Which of the crystals that contain titanium has the wanted transverse speed of sound

Among 15 crystals that contain titanium, we look for one whose transverse speed of sound is 3.37 km/s, to within 0.08 km/s. Each candidate is calculated separately with PET-OMat-S, using UPET 0.3.1.

The following table shows the mean atomic mass for all candidates, taken as known.

```
candidate,structure,mean atomic mass (u)
Ti3Co,P4/mmm,51
TiNbAsC,R3m,57
Ti4Al7Pt,Pmmm,48
HfTiRu3,P4mm,106
Ti2V2Si3Ge,Pm,44
TiAlAg,P6_3/mmc,61
ErTiC4,Pmmm,44
TiO2,P4_2/mnm,27
TiW2CN2,P-6m2,76
HfTiNbWN4,P2/m,70
Zr2Ti2CuAg,P4mm,75
TiNbSi2Ge2,C2,57
TiCo6Si2Ge4,P-6m2,58
TiMo2SnS8,C2/m,51
TiCuRuW,P4mm,99
```

The choice is guided by what earlier results show for crystals that contain titanium. Within this group, a higher mean atomic mass mostly comes with a lower transverse speed of sound. We begin with TiO2, which gives 5.15 km/s. This is too high, so we turn to a crystal with a higher mean atomic mass: Zr2Ti2CuAg, whose mean atomic mass is 75 u. It gives 2.25 km/s. The result is below the target. We therefore choose a candidate with a lower mean atomic mass, namely Ti2V2Si3Ge at 44 u, and obtain 3.93 km/s. We are above the target, and a crystal with a higher mean atomic mass comes next: TiNbAsC, at 57 u. Its result is 3.38 km/s. This crystal is the one we were looking for, so the search ends here.